At which thickness of a film with (10-10) faces does the surface energy of GeSn2C (P6_3mc) reach 0.654 J/m², within 0.010 J/m²? I answer this with PBEsol calculations in GPAW 26.7.0. Runs were possible only at 6.8, 10.1, 13.5 and 16.9 Å, so the answer is limited to these settings.

The run at 10.1 Å comes first and gives 0.607 J/m². As the value is too low and one run leaves the direction open, my second run is at 6.8 Å, with 0.660 J/m². With this, the search is done. The result is within the tolerance, and it took two runs.